A crystal with a band gap of 1.00 eV, within 0.20 eV, was searched for among 16 crystals of space group Pm. To this end, the band gap was computed with GPAW 26.7.0, using GLLB-SC, for one candidate at a time. The crystal structures had been relaxed beforehand with PBE.

The following table gives the known mean atomic mass for each candidate.

| candidate | mean atomic mass (u) |
|---|---|
| AlGa6InP8 | 50 |
| Hf2GeSn3N8 | 64 |
| TaNb2AsO10 | 43 |
| Al7InN8 | 26 |
| GaIn3AsP3 | 73 |
| Si3Ge | 39 |
| Mg4Zn4Te5Se3 | 77 |
| HfSi5N8 | 31 |
| Al2Ga3In3N8 | 45 |
| Zn8SeS7 | 52 |
| Zn4Te2SeS | 78 |
| ScGa2InN4 | 44 |
| Na2SbH2Cl | 34 |
| ScAl7N8 | 22 |
| Zn2Pb4Te5Se | 140 |
| AlGa5As3P3 | 58 |

Earlier results for crystals of space group Pm show that those with a higher mean atomic mass mostly have a smaller band gap. This trend was used to guide the choice of candidates.

For Al2Ga3In3N8, the first candidate, the band gap was calculated as 1.94 eV. A crystal with a higher mean atomic mass was required, since the result was too high. For Hf2GeSn3N8, with 64 u, the calculation yielded 1.97 eV. Contrary to expectation, the value obtained for Hf2GeSn3N8 lies further from the target, showing that the mean atomic mass alone does not govern the outcome. The search was continued. As the value was too high, Zn4Te2SeS was taken next because of its higher mean atomic mass of 78 u. A value of 0.89 eV was obtained. This crystal matches the target of 1.00 eV within the tolerance and was accordingly taken as the result of the search.